Find the strain along [100] under uniaxial stress that brings the uniaxial stress of HfMoO5 (Pm) to -3.71 GPa within 0.30 GPa. Calculations use PBE in CP2K 2026.2. The runs are restricted to -3, -1.5, +1.5 and +3 %, and no other settings are available.

The first run, at +1.5 %, gives 1.44 GPa. At present the value is too high. It is known that more stretching needs more tensile stress, so the search moves to -1.5 %. This gives -1.83 GPa. A straight line through the last two runs reaches the target at about -3.2 %. The nearest available setting is -3 %, which gives -3.91 GPa. This is within the tolerance of the target, so the search ends here.